# Finding the biaxial strain in the (001) plane that gives Y3ScIn2N6 (Pmmm) a chosen volume per atom

Using PBEsol in Quantum ESPRESSO, I searched for the biaxial strain in the (001) plane at which Y3ScIn2N6 (Pmmm) has a volume per atom of 13.89 Å³, with a tolerance of 0.03 Å³. Because the available runs cover just 0, +1, +2 and +3 %, the question can only be answered to the resolution of these settings.

The first run, at 0 %, gives 13.29 Å³. It is known that stretching a crystal usually gives it more volume. As the result up to this point was too low, this pointed towards +2 %, which gave 13.68 Å³.

A linear estimate from the last two runs puts the target at roughly +3.1 %, so the next run was at +3 %, the closest setting available. It gives 13.88 Å³. Since this is within the tolerance, the search stopped at this point, having taken three runs.